The problem is to find which of 12 crystals that contain antimony has a density of 4.591 g/cm³, within 0.070 g/cm³. The density is calculated with PET-OMAD-S in UPET 0.3.1, for one candidate at a time. The table below gives the mean atomic mass of every candidate, which is known beforehand.

| candidate | structure | mean atomic mass (u) |
|---|---|---|
| Ca2GaSb | Amm2 | 68 |
| CsSb2 | cubic Laves | 125 |
| AlB3Sb2P2 | Amm2 | 46 |
| AlIn3Sb2N2 | Pmm2 | 80 |
| B3SbN2 | I-4m2 | 30 |
| TlSbO3 | R-3 | 75 |
| GeSnSb4Te8 | Cm | 121 |
| AlGa7Sb8 | P3m1 | 93 |
| In8Sb4AsP3 | P3m1 | 98 |
| La4Sb3P | Pm-3m | 119 |
| Ca2Mg4Bi3Sb | P3m1 | 93 |
| Ga7Sb3As2P2 | P1 | 76 |

Since earlier results for crystals that contain antimony show that a higher mean atomic mass mostly accompanies a higher density, we let the mean atomic mass guide the choice.

The search starts at Ga7Sb3As2P2, whose calculated density is 5.241 g/cm³. This is too high, so a crystal with a lower mean atomic mass is taken next: AlB3Sb2P2, with a mean atomic mass of 46 u. It gives 4.575 g/cm³. This crystal is therefore the one sought, and the search ends here.